A prescribed ionisation energy for LaBiS2O (single layer) and the biaxial strain in its plane required to reach it

The biaxial strain in its plane at which the ionisation energy of LaBiS2O (single layer) attains 5.64 eV, to within 0.01 eV, is to be determined. For this purpose, calculations are carried out with r2SCAN+rVV10 using VASP. All calculations were performed on structures that had been relaxed with PBE beforehand. The settings open to calculation are restricted to 0, +1, +2 and +3 %.

A value of 5.43 eV results from the first run, at 0 %. A value that is too low was obtained in the first run, which used the end point of the range of settings. The remaining settings all lie on one side of it, and +1 % is taken next. It gives 5.51 eV. A straight line drawn through the last two points meets the target at about +2.6 %. The next run is carried out at the nearest available setting, +3 %, with the result 5.64 eV. This is within the tolerance, and the search ends.